To find the biaxial strain in the (001) plane at which the band gap of GaAl3N4 (Pm-3m) comes to 1.612 eV within 0.020 eV, we ran PBEsol calculations in VASP. The possible settings were 0, +0.75, +1.5 and +2.25 %, and runs were restricted to these.

We started at 0 %, which gave 1.788 eV. After the first run at the end of the range gave too high a value, the only settings left were on one side of it. We ran +0.75 % next. The result was 1.676 eV. The last two runs, joined by a straight line, pointed to about +1.18 %. The next run was at +1.5 %, the nearest available setting, and gave 1.573 eV. The search ended without a match. The target of 1.612 eV lay between the results for +0.75 % and +1.5 %, which are adjacent settings, yet both missed the tolerance. +1.5 % came closest at 1.573 eV. Linear interpolation put the target at about +1.22 %.

For reference, all runs are given below in the order in which they were performed.

\begin{tabular}{lr}
\hline
strain (\%) & band gap (eV) \\
\hline
0 & 1.788 \\
0.75 & 1.676 \\
1.5 & 1.573 \\
\hline
\end{tabular}